The aim is to find the biaxial strain in the (001) plane at which MgSiO3 (Pbcn) has a mean nearest-neighbour distance of 1.679 Å, to within 0.001 Å. The runs use LDA in VASP. The settings available for the runs are -2.4, -1.2, 0, +1.2 and +2.4 %, and no others.

At 0 %, the first result is 1.692 Å.

Because stretching a crystal usually moves its atoms apart and the current value is too high, the next setting to try is -2.4 %. This yields 1.680 Å. The result matches the target within the tolerance, so we stop here.